The aim is to find the strain along [001] under uniaxial stress at which Mg5Zn2O7 (I4/mmm) has a band gap of 2.26 eV, within 0.02 eV. The band gap is calculated with PBE in VASP. The available settings are limited to -2.4, -1.2, 0, +1.2 and +2.4 %.

We start at 0 %, which gives 2.35 eV. This exceeds the target. A second run at -1.2 % is needed to find the direction, and it gives 2.44 eV. Drawing a straight line through the last two results gives about +1.2 % for the target. We use +1.2 %, the nearest available setting, and obtain 2.26 eV. The target value 2.26 eV is reached within the tolerance, which ends the search.